We look for the biaxial strain in the plane normal to [111] at which the volume per atom of PbF2 (fluorite) reaches 17.47 Å³, within 0.03 Å³, using PBEsol in the unnamed code. We can run at -2.08, -1.67, -1.25, -0.83, -0.42, 0, +0.83, +1.25, +2.08 and +2.5 % only.

The first run, at -1.25 %, gives 16.92 Å³.

It is known that stretching a crystal usually gives it more volume. As the current value is too low, the search moves to 0 % and obtains 17.10 Å³.

From a straight line through the two latest results, the target should lie near +2.57 %. The closest setting, +2.5 %, gives 17.47 Å³.

That is close enough to the target of 17.47 Å³, and the search stops here.

Each of the runs just described is listed below, in the order in which it was made.

```
strain (%)  volume per atom (Å³)
-1.25                      16.92
0                          17.10
2.5                        17.47
```